Here is a search problem. For GaBN2 (P3m1), at which share of N replaced by As does the mean nearest-neighbour distance come to 1.70 Å within 0.02 Å? The runs use PBEsol in VASP 6.6.1. For this exercise, a calculation can be done at 0, 33.3, 50, 83.3 and 100 %, but not in between or beyond these values.

Our first try is at 0 %, and it comes out at 1.65 Å. We began at one end of the range and got a value below the target. The search can only continue in one direction now. Trying 50 % gives 1.81 Å. Now the target is bracketed by 0 % and 50 %. We pick 33.3 %, between the two, and get 1.77 Å. The search ends without a match. The target of 1.70 Å falls between 0 % and 33.3 %, two neighbouring settings, and neither is close enough. The better of them is 0 %, at 1.65 Å. A straight line between their results crosses the target at about 14 %.